The band gap is to be 1.62 eV, within 0.10 eV, for one of 11 crystals of four elements. Candidates are calculated singly with WC, using GPAW. For reference, earlier calculations provide the mean nearest-neighbour distance of every candidate:

```
candidate            mean nearest-neighbour distance (Å)
HfTiNb2Ge8 (C222)                                   2.64
GaInSbP (P3m1)                                      2.55
Ti2SnPbO6 (P4mm)                                    1.97
ZnCdHgTe3 (Imm2)                                    2.72
ScAlGa2N4 (P3m1)                                    1.96
AlGa2SbAs2 (P3m1)                                   2.49
Sc2GaInN4 (P-42m)                                   2.04
AlBSbAs (R3m)                                       2.31
Ba2LaTaO6 (Pmm2)                                    2.14
Al8CoCuRu2 (P4/mmm)                                 2.47
GaInAsP (Pmm2)                                      2.46
```

In earlier results for crystals of four elements, the mean nearest-neighbour distance and band gap mostly move in opposite directions, a larger mean nearest-neighbour distance going with a smaller band gap. This shapes the choice. Candidate 1 is ZnCdHgTe3, with a band gap of 0.25 eV. The value is too low. Moving to a smaller mean nearest-neighbour distance, AlBSbAs (2.31 Å) gives 0.00 eV. Against expectation, AlBSbAs moved away from the target. The mean nearest-neighbour distance is therefore not decisive on its own. The search continues. Since the value falls short of the target, we choose a smaller mean nearest-neighbour distance: ScAlGa2N4 (1.96 Å), which gives 2.44 eV. Linearly, the target corresponds to a mean nearest-neighbour distance of about 2.08 Å. Among the remaining crystals, Sc2GaInN4, with 2.04 Å, is nearest. It gives 1.57 eV. The result agrees with the target of 1.62 eV within the tolerance, so this is the crystal sought.